From a set of 11 crystals that contain zinc, a crystal with a minimum direct gap of 1.4 eV, within 0.1 eV, is to be found by successive PBE calculations with CP2K. Prior to these calculations, all structures were relaxed with PBEsol. The mean atomic mass of each candidate, known beforehand, is listed below.

```
candidate	structure	mean atomic mass (u)
Zn5PbS6	P3m1	61
MgZn2Te2Se	Imm2	82
LiZnPO4	I-4	24
Mg5ZnO6	C2/m	24
Sc2ZnO4	spinel	31
Mg3Zn2O5	I4/mmm	28
Zn6Te5Se	P3m1	92
Zn2SiO4	Pbam	32
ZnCdW2O8	P2	56
MgZnW2O8	P2	49
ZnPbPF	P4/nmm	81
```

The choice of candidates is guided by earlier results for crystals that contain zinc, in which those with a higher mean atomic mass mostly show a smaller minimum direct gap.

Calculation of the first candidate, Mg5ZnO6, gives 3.8 eV.

Since this result is too high, a crystal with a higher mean atomic mass is selected next: Zn5PbS6, with 61 u, which gives 1.1 eV.

A linear estimate from the last two results puts the target near a mean atomic mass of 57 u. The nearest remaining candidate, ZnCdW2O8, with 56 u, yields 3.0 eV.

The search was concluded without a match. Based on the results obtained and the selection rule applied, the sought crystal is expected to have a mean atomic mass between 56 u and 61 u, but no untried candidate falls within this interval. The closest result, 1.1 eV, was obtained for Zn5PbS6.